Pressure as a means of adjusting the maximum atomic spin moment of TiPtTe4 (P2/m)

Calculations with PBE+D3(BJ) in VASP were used to find the pressure at which TiPtTe4 (P2/m) has a maximum atomic spin moment of 0.155 μB, within 0.006 μB. Only the settings 0, 2, 4 and 6 GPa can be computed.

The initial run at 0 GPa resulted in 0.183 μB. Starting at the limit of the range, the first run gave too high a value. The remaining settings all lie on one side of it. Of these, 4 GPa comes next. Its run gives 0.114 μB. Drawing a straight line through the last two results gives about 1.6 GPa for the target. The closest setting available, 2 GPa, gave 0.151 μB. This meets the tolerance. In total, the search required three runs.